Question: which of 13 crystals of three elements has an extinction coefficient at 193 nm of 1.542, within 0.070? The extinction coefficient at 193 nm is calculated one candidate at a time with r2SCAN+rVV10 in VASP.

The table lists the band gap of each candidate, taken from earlier calculations.

| candidate | band gap (eV) |
|---|---|
| RbCdF3 (cubic perovskite) | 3.9 |
| GeSn3O6 (R3) | 2.9 |
| Mn3MoO6 (R-3) | 0.3 |
| NaCdF3 (cubic perovskite) | 3.2 |
| AgAuS2 (C2/m) | 0.0 |
| Al2PN (Amm2) | 0.6 |
| CaAg2S2 (P-3m1) | 1.2 |
| CdHg3S4 (Pm-3m) | 0.0 |
| PdGeTe3 (C2/m) | 0.3 |
| SiC2N4 (Pn-3m) | 4.8 |
| ScFeO3 (P4mm) | 1.8 |
| GeSnO3 (R-3) | 3.0 |
| Ge3SnO6 (R3) | 3.2 |

Among crystals of three elements, a larger band gap has mostly gone with a lower extinction coefficient at 193 nm in earlier results. The search uses this to pick candidates.

1. The first candidate is GeSnO3. Its extinction coefficient at 193 nm comes out as 0.646.
2. To bring the value up, Al2PN is chosen for its smaller band gap (0.6 eV). Result: 2.529.
3. Linear estimate: target near band gap 1.9 eV. ScFeO3, at 1.8 eV, is closest among those left and gives 1.563.

This crystal meets the target within the tolerance. The search stops here.